### Exercise: a search through crystals of space group Cm for a chosen volume per atom

We have 11 crystals of space group Cm and want the one with a volume per atom of 26.00 Å³, allowing 0.80 Å³. The volume per atom is calculated with r2SCAN in the unnamed plane-wave code for one candidate at a time.

We already know the mean atomic mass of all candidates. They are listed below.

| candidate | mean atomic mass (u) |
|---|---|
| Co3Ni3Sn4Te2S2 | 82 |
| Nb2As3P | 74 |
| Si5Sn2Pb | 73 |
| TaVCN | 64 |
| AlGaInP3 | 51 |
| Hg4SeS3 | 122 |
| ZnCd3HgS5 | 76 |
| SnPI | 92 |
| Al2B4Sb2AsP3 | 42 |
| Zn2SnTe2Se | 97 |
| Zn3Al2SnO8 | 35 |

Among crystals of space group Cm, earlier results show the volume per atom mostly rising with the mean atomic mass: a higher mean atomic mass usually means a larger volume per atom. This guides the search.

We start with SnPI. Its volume per atom is 32.13 Å³. The result is above the target. We therefore pick a crystal with a lower mean atomic mass, Si5Sn2Pb (73 u), and get 25.65 Å³. The result is within the tolerance, and this crystal is the one the search was after.